Among 11 crystals that contain manganese, one with a maximum atomic spin moment of 3.2 μB, within 0.1 μB, was sought. Candidates were calculated one after another with optB86b-vdW, using VASP 6.6.1. The following table lists the mean nearest-neighbour distance of every candidate, as obtained in earlier calculations.

| candidate | structure | mean nearest-neighbour distance (Å) |
|---|---|---|
| Mn3GaCo3Pb | P4mm | 2.5123 |
| Mn3GaCo3Si | P4mm | 2.4090 |
| MnFePd6 | P4/mmm | 2.7197 |
| MnFeNi2Ge2 | P-3m1 | 2.4205 |
| Mn3GaCo3Sn | P4mm | 2.4792 |
| MnPd | CsCl type | 2.6765 |
| MnGaPd2 | Heusler | 2.6576 |
| MnGaPt | P6_3/mmc | 2.5598 |
| MnAl | CsCl type | 2.5347 |
| Mn2CoPt | P4/mmm | 2.5457 |
| Mn3GaCo3Ge | P4mm | 2.4501 |

In earlier results for crystals that contain manganese, those with a larger mean nearest-neighbour distance tended to have a larger maximum atomic spin moment. Candidates were chosen with this in mind.

MnFePd6 was calculated first. Its maximum atomic spin moment was 3.8 μB. The result was too high, so a crystal with a smaller mean nearest-neighbour distance was taken next: MnGaPd2, whose mean nearest-neighbour distance is 2.6576 Å. It gave 3.7 μB. Too high. The search moved to a smaller mean nearest-neighbour distance and chose MnGaPt, at 2.5598 Å, which gave 3.3 μB. The search ended here, since this was the crystal that had been sought.